The aim is to find the biaxial strain in the (001) plane at which Rb4NCl (C2/m) has a volume per atom of 43.14 Å³ (within 0.10 Å³), using PBEsol calculations carried out with VASP 6.6.1. At -3.6, -2.4, -1.2 and 0 %, and at no other setting, runs could be performed.

At 0 %, the initial value is 45.65 Å³. Because stretching a crystal usually gives it more volume, a result that is too high points to -1.2 % as the next setting. That run gives 44.82 Å³.

From a straight line through the two most recent results, the target should be met at roughly -3.6 %. At -3.6 %, the nearest available setting, the result is 43.08 Å³. The search stops at -3.6 %, which gives 43.08 Å³ and so meets the target.